For 8 crystals that contain yttrium I look for a band gap of 1.370 eV, allowing 0.100 eV. The band gap is calculated in SIESTA with PBE, one candidate after another. For each candidate, the table gives its formation energy from earlier calculations.

| candidate | formation energy (eV/atom) |
|---|---|
| YScCoNi (Pmc2_1) | −0.29 |
| YGaO3 (P3m1) | −2.67 |
| YNiC2 (Amm2) | −0.39 |
| YAgO3 (P6_3cm) | −1.82 |
| YSc2In2N5 (C2/m) | −1.15 |
| YAlO3 (Pnma) | −3.38 |
| LuYIr6B4 (P6/mmm) | −0.71 |
| YScAl2O6 (P3m1) | −2.95 |

For crystals that contain yttrium, earlier results show that a smaller band gap mostly comes with a higher formation energy. This guides my choice among the candidates.

A first calculation, for YAlO3, gives a band gap of 5.624 eV. That is too high, so I turn to a crystal with a higher formation energy: LuYIr6B4, whose formation energy is −0.71 eV/atom. It gives 0.000 eV. On a straight line through the last two results the target lies at a formation energy of about −1.36 eV/atom, so I go to YSc2In2N5, which comes nearest among the rest at −1.15 eV/atom. It yields 1.399 eV. This crystal fits 1.370 eV, and it ends the search after three runs.